For InP (zinc blende), the share of In replaced by Ga that gives a band gap of 1.424 eV within 0.050 eV is determined with LDA, using CP2K. Runs are possible only at the following settings: 0, 25, 50, 75 and 100 %.

A value of 0.511 eV results from the initial run at 0 %. 25 % was chosen next and gave 0.714 eV. It was selected because the first run, made at an extreme setting, gave a value that was too low, which leaves only the settings on one side. Since the target was approached but not reached, the next run is made further on, at 75 %, giving 1.126 eV. The direction of the last step was correct, though not sufficient. At 100 %, further along, 1.431 eV is obtained. With this, 1.424 eV is reached within the tolerance, and no further setting is tried.